The search covers 12 aluminium-doped crystals and seeks a substitution energy of -1.62 eV, within 0.10 eV, using PET-OMAD-S in UPET for one candidate after another.

The table below lists the change in volume per atom for each candidate, taken from earlier calculations.

| candidate | crystal structure | defect | change in volume (%) |
|---|---|---|---|
| Rh3IrO8 | C2/m | Al-doped, cell of 24 atoms | -1.483 |
| NbReSi | P-62m | Al-doped, cell of 27 atoms | 0.398 |
| TaGa3 | I4/mmm | Al-doped, cell of 36 atoms | -0.036 |
| SiGe2Sn | P3m1 | Al-doped, cell of 36 atoms | -1.068 |
| In2CdO4 | spinel | Al-doped, cell of 28 atoms | -3.342 |
| Cu2ZnSnS4 | I-42m | Al-doped, cell of 32 atoms | -1.865 |
| NiCuAgSn | F-43m | Al-doped, cell of 32 atoms | -1.307 |
| TaSiC2 | P3m1 | Al-doped, cell of 36 atoms | 0.768 |
| Ti2Sn | P6_3/mmc | Al-doped, cell of 36 atoms | -0.689 |
| MgHgS2 | R3m | Al-doped, +1.5% biaxial strain in the (0001) plane, cell of 28 atoms | -0.707 |
| Si4Ge5Sn | R3m | Al-doped, cell of 30 atoms | 0.639 |
| Si4Ge | Cm | Al-doped, cell of 30 atoms | 0.932 |

The search relies on a trend from earlier results for aluminium-doped crystals: where the change in volume per atom is larger, the substitution energy is mostly higher as well. Al-doped In2CdO4 comes first and gives -3.22 eV. That is too low, so the next candidate has a larger change in volume per atom: Al-doped Cu2ZnSnS4, with a change in volume per atom of -1.865 %. It gives -1.67 eV. With this match, the search concludes after two runs.